The task is to find, among 12 crystals that contain calcium, one with a band gap of 0.7 eV within 0.1 eV. The band gap is calculated with LDA in VASP, candidate by candidate. The formation energy of each candidate is known from earlier calculations:

| candidate | structure | formation energy (eV/atom) |
|---|---|---|
| CaCo2S4 | spinel | −0.88 |
| SrCaZrTiO6 | P-42c | −3.61 |
| Ba2SrCaTi4O12 | Imm2 | −3.54 |
| CaMgCo4S8 | F-43m | −0.85 |
| BaCaHfTiO6 | I-4 | −3.63 |
| CaSn2PbO6 | P4/mmm | −2.13 |
| BaCaZr2O6 | Pm | −3.63 |
| BaCaSn2O6 | Pm | −2.55 |
| KCaHfNbO6 | F-43m | −3.31 |
| CaIn2 | P6_3/mmc | −0.56 |
| Ca2ZrPbO6 | P4/mmm | −2.67 |
| CaSnO3 | cubic perovskite | −2.47 |

Earlier results for crystals that contain calcium show that those with a higher formation energy mostly have a smaller band gap. This guides the choice.

The first calculation, for Ca2ZrPbO6, gives 2.3 eV. Too high. We move to a higher formation energy and take CaMgCo4S8 (−0.85 eV/atom), which gives 0.6 eV. This is the crystal that was looked for, and the search ends.